### Target change in volume per atom in bismuth-doped crystals: a candidate search

Which of 14 bismuth-doped crystals has a change in volume per atom of 5.411 %, within 0.300 %? This was determined by calculating the change in volume per atom of one candidate at a time in the chgnet package with CHGNet 0.3.0.

Earlier calculations provide distance to the site's neighbours for all candidates, as summarised below.

| candidate | crystal structure | defect | mean distance to neighbours (Å) |
|---|---|---|---|
| Si4GeSnC2 | Pm | Bi-doped, cell of 32 atoms | 2.367 |
| MgAlInO4 | R3m | Bi-doped, cell of 28 atoms | 2.286 |
| SiGeSn | P3m1 | Bi-doped, cell of 24 atoms | 2.746 |
| ZnTe | zinc blende | Bi-doped, cell of 32 atoms | 2.741 |
| Ti3NbAl2N2 | P3m1 | Bi-doped, cell of 32 atoms | 2.674 |
| Mg2ZnCd2HgTe6 | C2 | Bi-doped, cell of 36 atoms | 2.995 |
| VO2 | P4_2/mnm | Bi-doped, cell of 24 atoms | 2.246 |
| ZnO | wurtzite | Bi-doped, cell of 48 atoms | 2.291 |
| AgInTe2 | I-42d | Bi-doped, cell of 32 atoms | 2.834 |
| Cd4Se3S | R3m | Bi-doped, cell of 32 atoms | 2.763 |
| Hf2CN4 | P-3m1 | Bi-doped, cell of 28 atoms | 2.300 |
| Zn3CdSeS3 | Pm | Bi-doped, +1% biaxial strain in the (001) plane, cell of 32 atoms | 2.681 |
| CdPbSe2 | P6_3mc | Bi-doped, cell of 32 atoms | 2.812 |
| SrGaSnH | P3m1 | Bi-doped, cell of 36 atoms | 2.965 |

For bismuth-doped crystals, earlier results show that a larger distance to the site's neighbours mostly goes with a smaller change in volume per atom. This was used to guide the choice.

The first candidate is Bi-doped Si4GeSnC2, for which a change in volume per atom of 2.456 % is obtained.

This is too low, so a crystal with a smaller distance to the site's neighbours is taken next: Bi-doped VO2, with a distance to the site's neighbours of 2.246 Å. It gives 6.803 %.

From a straight line through the two most recent results, a distance to the site's neighbours of about 2.285 Å is expected to meet the target. Bi-doped MgAlInO4, with 2.286 Å, is nearest among those left and yields 5.603 %.

This crystal meets the tolerance and is the one that was looked for.